Using WC in GPAW, we search for the pressure at which the minimum direct gap of LaScO3 (P3m1) comes to 3.88 eV, allowing a deviation of 0.01 eV. We can run the calculation only at 0, 1.5, 3 and 4.5 GPa.

We start the search at 0 GPa, which gives 3.76 eV. An extreme setting starts the search, and its result falls short of the target. This leaves candidates on one side only. Among them, 3 GPa comes next and gives 3.84 eV. A straight line through the two latest runs meets the target near 4.5 GPa. The closest setting on offer is 4.5 GPa. It returns 3.88 eV. Here the result reaches the target of 3.88 eV within the tolerance, and the search ends.